For HfS2 (single layer), the ionisation energy depends on biaxial strain in its plane. The aim is a value of 6.38 eV, within 0.01 eV. The calculations are done with PBEsol in ABINIT. The settings at which a calculation may be performed are restricted to 0, +0.75, +1.5 and +2.25 %.

The first result is 6.49 eV. It comes from the run at +2.25 %. An end setting was tried first, and the value was too high. The remaining settings all lie on one side of it. Next comes +1.5 %, which gives 6.44 eV. The last two runs give a straight line. That line hits the target at roughly +0.60 %. So the next run is at +0.75 %. It yields 6.38 eV. The target is 6.38 eV, and this is within the tolerance. We stop here.